Suppose we want the mean nearest-neighbour distance of LuScSi2O7 (C2) to be 1.737 Å, within 0.001 Å. At which biaxial strain in the (010) plane does this happen? We find out through calculations with PBE, run in CP2K 2026.2. Only -1.6, -0.8, 0, +0.8 and +1.6 % are available as settings for the runs, and any answer must be chosen from among them.

A first run at -1.6 % gives us 1.731 Å.

Since the result so far is too low and since stretching a crystal usually moves its atoms apart, the sensible next step is 0 %. Running it gives 1.736 Å. This is close enough to 1.737 Å to count as a match, so no further runs are needed. In total we made two runs.